### Locating a crystal with a given elastic constant C33 among crystals of space group P-4m2 that contain carbon

Which of 11 crystals of space group P-4m2 that contain carbon has an elastic constant C33 of 272 GPa, to within 9 GPa? The elastic constant C33 is calculated for one candidate at a time, with PET-MAD-S 1.6 in UPET.

Earlier calculations give the volume per atom of each candidate, as listed in the table below.

<table>
<tr><th>candidate</th><th>volume per atom (Å³)</th></tr>
<tr><td>SiGeC6</td><td>8.26</td></tr>
<tr><td>Ca3Hf3Ge2C2</td><td>19.50</td></tr>
<tr><td>Si3C</td><td>14.49</td></tr>
<tr><td>HfSnC2</td><td>16.01</td></tr>
<tr><td>GeSn2C</td><td>21.76</td></tr>
<tr><td>TiSnC2</td><td>14.63</td></tr>
<tr><td>Pb3C</td><td>27.69</td></tr>
<tr><td>TaSiC2</td><td>12.21</td></tr>
<tr><td>WSiC2</td><td>11.59</td></tr>
<tr><td>TiSiC2</td><td>11.68</td></tr>
<tr><td>ZrSiC2</td><td>13.19</td></tr>
</table>

To guide the choice, we rely on earlier results for crystals of space group P-4m2 that contain carbon: where the volume per atom is larger, the elastic constant C33 is mostly lower.

For TiSnC2, the first candidate, the calculated elastic constant C33 is 189 GPa. The result is below the target, so we move to a crystal with a smaller volume per atom. We choose TiSiC2 (11.68 Å³), which gives 276 GPa. As this falls within the tolerance, the search ends with this crystal, after two runs in total.